We have 13 crystals of space group R3m that contain phosphorus, and we want the one whose elastic constant C44 comes to 31 GPa, give or take 2 GPa. Each candidate gets its own MACE-MPA-0 calculation in MACE. Each candidate's volume per atom is already known from earlier calculations, and the table collects them:

| candidate | volume per atom (Å³) |
|---|---|
| Al3In2As3P2 | 24.44 |
| NbVPC | 12.61 |
| GaIn4P5 | 25.61 |
| Al4SbAs2P | 23.94 |
| Al2Ga2AsP3 | 21.40 |
| Al5As2P3 | 21.71 |
| B5As2P2N | 11.52 |
| Cu4SiP10 | 16.81 |
| Cs4ZnAsP | 44.91 |
| Al7As3P4 | 21.80 |
| In7As2P5 | 27.51 |
| B4As2PN | 11.52 |
| Al8SbP7 | 21.59 |

Among crystals of space group R3m that contain phosphorus, earlier results show that a larger volume per atom mostly comes with a lower elastic constant C44. This guides which candidate we try next. We begin with B4As2PN. The calculation gives 53 GPa. The result exceeds the target. The next choice, Al7As3P4, has a larger volume per atom of 21.80 Å³ and gives 35 GPa. The linear estimate from the last two results is a volume per atom of about 24.08 Å³. We take Al4SbAs2P (23.94 Å³), the closest one left, and get 30 GPa. That matches the target of 31 GPa, and we can stop after three runs.